# Which strain along [001] under uniaxial stress gives Sr2ZrSnO6 (I4/m) the transverse strain I want

At which strain along [001] under uniaxial stress does the transverse strain of Sr2ZrSnO6 (I4/m) reach 0.441 %, within 0.050 %? I answered this with MACE-MPA-0 calculations in MACE. The only settings available for runs are -1.6, -0.8, +0.8 and +1.6 %.

The first run, at +0.8 %, gives −0.227 %. The result so far is too low. Since a crystal that is stretched in one direction usually shrinks across it, I moved to −0.8 %, which gives 0.230 %. From a linear estimate over the last two runs, the target should be near −1.54 %. The nearest setting I can use is −1.6 %: 0.467 %. This meets the target of 0.441 % within the tolerance, and I stopped after three runs.

I have put every run from the steps above into the following table, in the order they were made.

| strain (%) | transverse strain (%) |
|---|---|
| 0.8 | −0.227 |
| −0.8 | 0.230 |
| −1.6 | 0.467 |